I looked for a crystal among 8 crystals of three elements whose band gap is 3.35 eV to within 0.10 eV, computing one at a time with LDA+SOC in the unnamed plane-wave code. Each candidate's mean atomic mass is known in advance:

| candidate | structure | mean atomic mass (u) |
|---|---|---|
| TlCdF3 | cubic perovskite | 74.8 |
| CsPbBr3 | cubic perovskite | 116.0 |
| CsPbCl3 | cubic perovskite | 89.3 |
| BaSnO3 | cubic perovskite | 60.8 |
| BaZrO3 | cubic perovskite | 55.3 |
| LiInTe2 | chalcopyrite | 94.2 |
| RbZnF3 | cubic perovskite | 41.6 |
| CsPbI3 | cubic perovskite | 144.2 |

Earlier results for crystals of three elements show that a higher mean atomic mass mostly goes with a smaller band gap, which guides the choice here. First up: CsPbI3, giving 0.03 eV. Fell short. Next, TlCdF3, whose mean atomic mass is lower at 74.8 u, gives 3.42 eV. So this one matches 3.35 eV, and the search ends here.